Calculations with PBEsol, run in the unnamed plane-wave code, are used to find the share of Ge replaced by Si that brings the lattice parameter a of Ge4Sn (C2/m) to 13.451 Å, allowing 0.020 Å either way. The calculations can only be run at a fixed set of settings, however: 0, 12.5, 50, 87.5 and 100 %.

Starting at 0 %, we obtain 13.727 Å. The search began at an extreme setting, and the result came out too high. That leaves settings on one side only. Trying 12.5 % next gives 13.655 Å. Drawing a straight line through the two most recent results puts the target near 48 %. We run at 50 %, the closest setting on offer, and get 13.458 Å. This falls within the tolerance of the target, and the search ends after three runs.